**Co5Ni3SiGe3 (P3m1): solving for the pressure that yields a given lattice parameter c**

The question here is at which pressure the lattice parameter c of Co5Ni3SiGe3 (P3m1) reaches 9.8704 Å, within 0.0200 Å. We answer it with PET-OMat-S calculations in UPET 0.3.1. You can choose from 0, 4, 8 and 12 GPa. Other settings cannot be run.

The first run, at 0 GPa, gives 10.1258 Å. So far the value is too high, and pressure usually shortens the lattice parameters. That points to 8 GPa as the next setting, and it gives 9.8717 Å. This meets the target within the tolerance. The search took two runs in total.